### Biaxial strain in the (0001) plane as a route to a target mean nearest-neighbour distance in Cd2SO (P3m1)

The aim is to find the biaxial strain in the (0001) plane at which Cd2SO (P3m1) has a mean nearest-neighbour distance of 2.3116 Å, within 0.0010 Å. Each run is an optB86b-vdW calculation in VASP 6.6.1. Only 0, +1.2, +2.4 and +3.6 % are possible as settings for the runs.

The first setting is 0 %, and it gives 2.2972 Å. The current result is too low, and stretching a crystal usually moves its atoms apart. The search therefore continues with +2.4 %, which gives 2.3112 Å. That meets the target within the tolerance, so the search finishes with two runs.